### Reaching a target volume per atom in Co2NiPtSi4 (Pm) by varying the strain along [010] under uniaxial stress

The question addressed by these r2SCAN calculations in VASP is at which strain along [010] under uniaxial stress the volume per atom of Co2NiPtSi4 (Pm) equals 12.449 Å³, within a tolerance of 0.007 Å³. Only the settings -2.4, -1.2, 0, +1.2 and +2.4 % were available for the runs.

The search begins at +2.4 %, with a result of 12.608 Å³.
At this point the result is too high. It is known that stretching a crystal usually gives it more volume. This points the search toward +1.2 %, where the value is 12.552 Å³.
A linear estimate from the last two results places the target near -1.0 %, so the next run is at -1.2 %, the closest available setting. It yields 12.463 Å³.
Moving on in the same direction, the next run at -2.4 % yields 12.428 Å³, as the previous step was not large enough.
Both neighbouring settings, -2.4 % and -1.2 %, miss the tolerance, although the target of 12.449 Å³ lies between their results. The search therefore reports -1.2 % as the closest, with 12.463 Å³. Interpolating linearly between the two results gives an estimate of about -1.7 %.